# Screening crystals that contain tin for a chosen maximum zone-centre phonon frequency without LO shift

The question here is which of 12 crystals that contain tin has a maximum zone-centre phonon frequency without LO shift of 817.65 cm⁻¹, within 20.00 cm⁻¹. We calculate the maximum zone-centre phonon frequency without LO shift one candidate at a time with MACE-MPA-0+D3(BJ) in MACE.

The mean atomic mass is known for each crystal on the list:

| candidate | mean atomic mass (u) |
|---|---|
| SnO2 (P4_2/mnm) | 50 |
| SnSiO4 (C2) | 35 |
| ZnCdSn2O6 (R3) | 51 |
| SnSeS (P2/m) | 77 |
| La2SnPbO6 (R-3) | 70 |
| SrTi2SnO6 (Fm-3m) | 40 |
| Ca2ZrSnO6 (R3m) | 39 |
| ZrTiSn2O6 (Pmm2) | 47 |
| SrSn2PbO6 (Pmm2) | 63 |
| Sn2CO2 (I-4m2) | 56 |
| GeSnSe2S2 (Pm) | 69 |
| MgSnS2 (I4mm) | 52 |

For crystals that contain tin, earlier results suggest that a higher mean atomic mass mostly goes with a lower maximum zone-centre phonon frequency without LO shift. That tells us which candidate to try.

The first candidate is SnSeS, which gives 291.27 cm⁻¹.

With the value below the target, ZrTiSn2O6 is tried next for its lower mean atomic mass of 47 u. The result is 754.11 cm⁻¹.

The linear estimate from the last two results is a mean atomic mass of about 43 u. We take SrTi2SnO6 (40 u), the closest one left, and get 822.22 cm⁻¹.

This is the crystal we were looking for, so the search ends here.